Using the unnamed code with PBE, the ionisation energy is calculated for candidates from 10 films with (010) faces, one at a time, until one reaches 6.880 eV within 0.200 eV. Earlier calculations give the following values of band gap for the candidates.

```
candidate,crystal structure,film,band gap (eV)
GeSn(010),P2_1/m,"4.4 Å, H-capped",1.401
Ca2PbO4(010),Pbam,19.8 Å,1.527
YSc2N3(010),C2/m,9.9 Å,0.622
Cd5Se2S3(010),Cm,8.5 Å,1.538
K6Au6Ge3Se8S4(010),–,"10 Å, S at the surface",1.529
Na3ScCl6(010),P2_1/c,10.8 Å,3.376
ZrO2(010),Pca2_1,10.2 Å,3.233
TaNO(010),P2_1/c,10.1 Å,0.661
YScInN3(010),Imm2,7.1 Å,1.198
Al6As5P(010),Cm,18.1 Å,1.004
```

Previous results show a tendency, within films with (010) faces, for a larger band gap to go with a higher ionisation energy. This informs the order in which candidates are examined. A first calculation, for TaNO(010), returns 3.245 eV. This is too low, so a crystal with a larger band gap comes next: ZrO2(010), whose band gap is 3.233 eV. It gives 7.007 eV. That matches the target of 6.880 eV to within tolerance, so this crystal is the one sought, found after two runs.